Among 10 crystals that contain sulfur, one is sought whose Debye temperature equals 239.24 K to within 7.00 K. Calculations with PBEsol in the unnamed plane-wave code are made for a single candidate at a time.

Earlier calculations give the following values of volume per atom for the candidates.

```
candidate   structure  volume per atom (Å³)
SnTeS           F-43m                  27.9
HfSF2          P4/mmm                  20.5
Ga2GeS          I-42d                  21.9
MgCd5Se3S3       P3m1                  26.0
Zn2Cd4SeS5       P3m1                  23.3
Pb6Te2Se3S       P3m1                  29.5
MgHgS2          I-42d                  23.8
In4Se3S            Pm                  25.0
La2TaNbS8          C2                  22.6
CuSiAsS           R3m                  18.7
```

Previous results show a tendency, within crystals that contain sulfur, for a larger volume per atom to go with a lower Debye temperature. This informs the order in which candidates are examined.

1. First to be calculated is La2TaNbS8, with a Debye temperature of 282.83 K.
2. With the value above the target, a candidate with a larger volume per atom is needed, and In4Se3S (25.0 Å³) gives 202.35 K.
3. A straight line through the two most recent results gives an estimated volume per atom of 23.9 Å³ for the target. MgHgS2, whose volume per atom of 23.8 Å³ is the nearest available, gives 212.58 K.
4. With the value below the target, a candidate with a smaller volume per atom is needed, and Zn2Cd4SeS5 (23.3 Å³) gives 237.89 K.

The result is within tolerance of the target, which identifies this as the crystal sought.